**Searching crystals that contain iodine for a target density**

We look for a crystal among 9 crystals that contain iodine whose density is 3.5 g/cm³, to within 0.1 g/cm³. Each candidate is calculated separately with r2SCAN, using GPAW.

The following table gives the known mean atomic mass of the candidates.

| candidate | mean atomic mass (u) |
|---|---|
| CsSnI2Br (P4/mmm) | 117 |
| CsGeI2Br (P4/mmm) | 108 |
| TlI (CsCl type) | 166 |
| Na2IBr (P4/mmm) | 63 |
| LiI (wurtzite) | 67 |
| BaZrPI (R3m) | 97 |
| CuI (Cmcm) | 95 |
| BaIF (P4/nmm) | 94 |
| CsPbI2Br (P4/mmm) | 135 |

The choice is guided by earlier results for crystals that contain iodine. In those, crystals with a higher mean atomic mass mostly show a higher density.

For BaZrPI, the first candidate, the density is 5.4 g/cm³. Since we are above the target, we move to a lower mean atomic mass. Na2IBr, at 63 u, gives 3.5 g/cm³. Hence this crystal is the one we set out to find, and the search ends.